Search among crystals of space group C2/m for a target minimum direct gap

Question: which of 14 crystals of space group C2/m has a minimum direct gap of 5.02 eV, within 0.10 eV? The minimum direct gap is calculated with HSE06@PBE in GPAW, one candidate at a time. The crystal structures come from an earlier relaxation with PBE+D3(BJ).

Candidates and their known mean atomic mass:

<table>
<tr><th>candidate</th><th>mean atomic mass (u)</th></tr>
<tr><td>Hf2SnS6</td><td>74.2</td></tr>
<tr><td>Ga4GeSe8</td><td>75.6</td></tr>
<tr><td>BiBr3</td><td>112.2</td></tr>
<tr><td>NbBiBr8</td><td>94.1</td></tr>
<tr><td>ZrHf3S8</td><td>73.6</td></tr>
<tr><td>Mo2SeS3</td><td>61.2</td></tr>
<tr><td>SnSeS</td><td>76.6</td></tr>
<tr><td>BiSbS3</td><td>85.4</td></tr>
<tr><td>InBiSe3</td><td>112.1</td></tr>
<tr><td>Ga3Te2Se</td><td>90.6</td></tr>
<tr><td>Zn3Bi2S2Cl8</td><td>64.1</td></tr>
<tr><td>Zr2Cd2P3Cl3</td><td>60.7</td></tr>
<tr><td>ZnCd2Cl6</td><td>55.9</td></tr>
<tr><td>Bi4Se3S3</td><td>116.9</td></tr>
</table>

For crystals of space group C2/m, earlier results indicate that the minimum direct gap is mostly smaller where the mean atomic mass is higher. The search uses this to decide which candidate to try.

1. InBiSe3 is calculated first. It gives 0.75 eV.
2. This is too low. The next candidate is ZnCd2Cl6, whose mean atomic mass is lower, at 55.9 u. It gives 5.05 eV.

That matches 5.02 eV. Search done after two runs.